**Finding the pressure that gives CaO (rock salt) the wanted density**

I want to find the pressure at which CaO (rock salt) has a density of 3.85 g/cm³, to within 0.02 g/cm³. The runs use PET-OMAD-S in UPET 0.3.1. For reference, the settings that can be run are 0, 4, 8, 12 and 16 GPa. Values in between cannot be computed directly.

Starting at 12 GPa, the calculation gives 3.76 g/cm³. The value so far is too low. Since pressure raises the density, the next run moves to 16 GPa, which gives 3.85 g/cm³. The result is within the tolerance, so no further runs are needed. The search took two runs in total.